The task is to find which of 10 crystals that contain indium has a band gap of 0.68 eV, within 0.04 eV. The band gap is calculated one candidate at a time with optB88-vdW in CP2K. The structures were not relaxed with the same method. That step had been done with PBE beforehand. The mean atomic mass of every candidate was known beforehand. Here it is:

\begin{tabular}{lr}
\hline
candidate & mean atomic mass (u) \\
\hline
In3Cu2Au2Sn (Pmm2) & 123.0 \\
InAg (P3m1) & 111.3 \\
GaInP2 (Pmn2\_1) & 61.6 \\
Ga2In4AsP5 (Pm) & 69.0 \\
Al3InAs3P (R3m) & 56.4 \\
Sc5InN6 (C2/m) & 35.3 \\
Sc2Al2GaInN6 (C2) & 34.4 \\
GaInAsN (Pmm2) & 68.4 \\
Al2Ga3In3As8 (P3m1) & 75.4 \\
Sc4AlInN6 (Pmmn) & 33.8 \\
\hline
\end{tabular}

Earlier results for crystals that contain indium show that those with a higher mean atomic mass mostly have a smaller band gap. That gives a sensible way to choose which candidate to try. For the first run I took Ga2In4AsP5, and the result is 0.19 eV. Too low, so the next choice is a crystal whose mean atomic mass is lower. That is Sc2Al2GaInN6, at 34.4 u, and it comes out at 1.79 eV. A linear estimate from the last two runs gives a mean atomic mass of roughly 58.4 u. The nearest crystal still available is Al3InAs3P (56.4 u), with a result of 0.90 eV. Drawing a straight line through the last two points, the target should lie near a mean atomic mass of 61.8 u. The closest remaining candidate is GaInP2 at 61.6 u, which gives 0.67 eV. This crystal is the answer, since its result is within the tolerance of the target.